Of 10 crystals of space group I4_1/amd that contain oxygen, I want the one whose refractive index is 2.02, within 0.02. Calculations with r2SCAN+D3(BJ) in the unnamed plane-wave code are done for one candidate at a time. The minimum direct gap of each candidate is known from earlier calculations and is listed below.

```
candidate,minimum direct gap (eV)
NbBO4,3.2
ZrO2,4.7
TiO2,2.9
BaCu2O2,1.6
TaBO4,4.1
BSbO4,2.5
HfSiO4,6.4
ZrSiO4,5.5
PaYO4,3.4
ThGeO4,4.9
```

For crystals of space group I4_1/amd that contain oxygen, earlier results suggest that a larger minimum direct gap mostly goes with a lower refractive index, and the choice of candidates follows this. TiO2 is calculated first and gives 2.45. Too high, so I pick HfSiO4, whose minimum direct gap is larger at 6.4 eV. Its result is 1.92. A straight line through the last two results puts the target at a minimum direct gap of about 5.7 eV. Of those left, ZrSiO4 comes nearest (5.5 eV). It gives 1.97. A linear estimate from the last two results gives a minimum direct gap of about 4.6 eV. The closest remaining candidate is ZrO2 (4.7 eV). Its result is 2.03. That matches the target of 2.02, and the search stops after four runs.